Which of 15 crystals that contain calcium has a Debye temperature of 338.1 K, within 20.0 K? The Debye temperature is calculated for one candidate at a time with PBE in Quantum ESPRESSO.

For each candidate, the table gives the known mean atomic mass.

```
candidate           structure  mean atomic mass (u)
CaTe                rock salt                  83.8
Cs2Ca2Br5Cl            I4/mmm                  78.1
CaSnO3       cubic perovskite                  41.4
CaSe                rock salt                  59.5
CaHg                CsCl type                 120.3
Ca2Si            antifluorite                  36.1
CaO                 rock salt                  28.0
CaPbO2                   Pmma                  69.8
CaS                 rock salt                  36.1
SrCa2SbN               P4/mmm                  60.7
CaLiInF6                P-31c                  30.6
CaPdBr6                   R-3                  78.2
CsCaCl3      cubic perovskite                  55.9
CsCaF3       cubic perovskite                  46.0
Ca2WMoO8                  I-4                  40.7
```

In earlier results for crystals that contain calcium, those with a higher mean atomic mass were mostly the ones with a lower Debye temperature. This is used to pick the next candidate.

The search begins with Cs2Ca2Br5Cl, which gives 176.5 K. This is too low, so a crystal with a lower mean atomic mass comes next: CsCaF3, whose mean atomic mass is 46.0 u. It gives 319.0 K. With this crystal found, the search is complete after two runs.